For ZrTaNb2N4 (R-3m), the pressure giving a density of 10.028 g/cm³, within 0.020 g/cm³, is located through PBEsol calculations in Quantum ESPRESSO 7.5. The available settings are limited to 0, 4, 8 and 12 GPa. No other values can be run.

At 0 GPa, the result is 9.893 g/cm³.

The current value is too low, and pressure raises the density. The search therefore moves to 4 GPa. The result there is 10.015 g/cm³. That meets the target within the tolerance. The search stops here after two runs.